# Target distance to the site's neighbours for Pt2Ge (P-62m): search over share of Pt replaced by Pd

Goal: a distance to the site's neighbours of 2.755 Å for Pt2Ge (P-62m), within 0.001 Å, by varying the share of Pt replaced by Pd. All runs use MACE-MPA-0 in MACE. The available settings are 0, 5.56, 8.33 and 16.67 %. Runs at other settings are not possible.

The search starts at 0 % with a result of 2.767 Å. The value from the first run, made at an end of the range, is too high. The settings left all lie on one side. The next run uses 8.33 % and yields 2.750 Å. The linear estimate from the last two runs is about 5.9 %. The next run uses the nearest available setting, 5.56 %, and gives 2.755 Å. The tolerance is met, which completes the search after three runs.